## BaAl4 (I4/mmm): pressure required for a given lattice parameter c

At which pressure does the lattice parameter c of BaAl4 (I4/mmm) come to 11.2298 Å, within 0.0090 Å? This is determined by calculations with SCAN in VASP 6.6.1. The available settings are limited to 0, 1, 2 and 4 GPa, and no runs are possible in between.

A first run at 0 GPa gives a value of 11.2822 Å. The result so far is too high, and pressure usually shortens the lattice parameters. On that basis the search continues with 1 GPa, which returns 11.2355 Å. This agrees with the target within tolerance, which ends the search.